**Finding the strain along [001] under uniaxial stress that gives BaNaTiBiO6 (F-43m) the wanted band gap**

Which strain along [001] under uniaxial stress gives BaNaTiBiO6 (F-43m) a band gap of 0.543 eV, within 0.008 eV? Calculations with PBEsol in VASP settle this. We pick the answer from -2, -1, 0, +1 and +2 %, because those are the only settings we can run.

Our first run uses 0 % and returns 0.628 eV. This is too high, and one run does not show which way to go, so we try −2 % next. It gives 0.693 eV. From the last two runs, a linear estimate gives about +2.6 %. The nearest setting we can use is +2 %, and it gives 0.537 eV. That is within the tolerance, so no further runs are needed.